At what pressure does the volume per atom of Co2SO (P-6m2) come to 9.80 Å³, within a tolerance of 0.02 Å³? Calculations with PBEsol in VASP are used to find out. For this question the available runs cover 0, 2.5, 5 and 10 GPa only.

The search begins at 0 GPa, where the result is 10.00 Å³. So far the result is too high. It is known that pressure lowers the volume per atom, so 2.5 GPa is the natural next step, and it gives 9.89 Å³. Taking a straight line through the previous two runs, the target falls at about 4.5 GPa, and the closest setting that can be used, 5 GPa, produces 9.79 Å³. The result lies within the allowed deviation from the target, so the search ends after three runs.